**Biaxial strain in the (100) plane and the in-plane stress of Si5Sn (C2/m)**

We search for the biaxial strain in the (100) plane that brings the in-plane stress of Si5Sn (C2/m) to 2.5 GPa within 0.5 GPa, using PET-MAD-S 1.6 in UPET. The available runs cover -3, -1.5, +1.5 and +3 % and no settings in between.

A first calculation at +3 % returns 4.5 GPa. The current result is too high, and more stretching needs more tensile stress. The search therefore tries +1.5 % next and obtains 2.3 GPa. This is close enough to 2.5 GPa to meet the tolerance, so no further runs follow.